## Films with (110) faces that contain niobium with a chosen work function

Among 13 films with (110) faces that contain niobium, one is wanted with a work function of 4.531 eV, give or take 0.060 eV. The work function comes from PBEsol calculations in VASP 6.6.1, run for one candidate at a time.

Here are the candidates together with their mean nearest-neighbour distance, as found in earlier calculations.

```
candidate       crystal structure                    film  mean nearest-neighbour distance (Å)
Nb(110)                       bcc                   9.2 Å                                 2.74
Nb3VC4(110)                     –  13 Å, V at the surface                                 2.12
NbC(110)                rock salt                   6.3 Å                                 2.11
NbFeSb(110)          half-Heusler                   8.3 Å                                 2.43
NbCoSn(110)          half-Heusler                   6.2 Å                                 2.49
TaNb3(110)                  Fm-3m                   4.6 Å                                 2.68
Nb2Cr2CN(110)                P4mm                   6.4 Å                                 2.01
Ta2NbRu3(110)              P4/mmm                   6.4 Å                                 2.63
Hf4NbC5(110)               I4/mmm                   9.1 Å                                 2.22
NbAlNi2(110)              Heusler                   4.2 Å                                 2.41
TiNbAl2Ru(110)               I4mm                   8.7 Å                                 2.59
YNbPd(110)                   I4mm                   4.6 Å                                 2.63
Ti2NbN3(110)               I4/mmm                   8.6 Å                                 2.07
```

Earlier results for films with (110) faces that contain niobium show that those with a larger mean nearest-neighbour distance mostly have a larger work function, which helps guide the choice.

The search starts with Nb(110), which gives 4.616 eV. Since the result is above the target, a crystal with a smaller mean nearest-neighbour distance comes next. TaNb3(110), at 2.68 Å, gives 4.550 eV. This is the crystal that was being looked for, so the search ends here.